**A target ionisation energy among films with (010) faces**

The task is to find, among 12 films with (010) faces, one whose ionisation energy is 6.02 eV, within 0.07 eV. Candidates are calculated one after another with PBE in VASP 6.6.1.

The table below lists the band gap for each candidate, taken from earlier calculations.

| candidate | crystal structure | film | band gap (eV) |
|---|---|---|---|
| KCdCl3(010) | Pnma | 8.1 Å | 3.67 |
| Ge2Sn2Te3Se(010) | Cm | 8.6 Å | 0.63 |
| YSc4N5(010) | Immm | 6.9 Å | 0.19 |
| In4As2PN(010) | Cm | 6.2 Å | 0.63 |
| Li2AgBr3(010) | C2/m | 6.0 Å | 2.76 |
| ZrTiS4(010) | P2_1/m | 3.7 Å | 1.42 |
| Ca2PbO4(010) | Pbam | 5.0 Å | 1.75 |
| As2Te2S(010) | C2/m | 3.9 Å | 0.98 |
| BiSeI(010) | Pnma | 4.2 Å | 2.04 |
| MgZn3O4(010) | Cm | 8.2 Å | 1.68 |
| AlIn4SbP4(010) | Cm | 4.2 Å | 1.73 |
| ZnCd3Se2S2(010) | Cm | 8.4 Å | 1.59 |

The choice is guided by earlier results for films with (010) faces, where a larger band gap mostly went along with a higher ionisation energy.

For MgZn3O4(010), the first crystal calculated, the ionisation energy is 5.89 eV. The result is below the target, which points to a crystal with a larger band gap. For Ca2PbO4(010), with a band gap of 1.75 eV, the value obtained is 5.04 eV. Ca2PbO4(010) does not follow the rule of thumb: its result lies further from the target. Other things besides the band gap matter, and the search continues. Because the result is too low, Li2AgBr3(010) is calculated next. Its band gap of 2.76 eV is larger, and it yields 6.06 eV. The result is close enough to 6.02 eV, so we have found the crystal we were after.